This section determines the share of Sr replaced by Ba at which the formation energy of Sr3CdFe2O6 (C2/m) reaches -1.827 eV/atom, within 0.003 eV/atom. The question is answered by calculations with PBE in VASP. For this purpose, computations are limited to the values 0, 33.3, 66.7 and 100 %.

The search begins at 66.7 %, where the result is -1.841 eV/atom. This value is too low, and a single run does not indicate in which direction to proceed. A second run is therefore made at 0 %, giving -1.887 eV/atom.

Drawing a straight line through the two most recent runs gives an estimate of about 87 %. Of the available settings, 100 % lies nearest, and the run there gives -1.826 eV/atom. The run at 100 %, giving -1.826 eV/atom, satisfies the target of -1.827 eV/atom after three runs.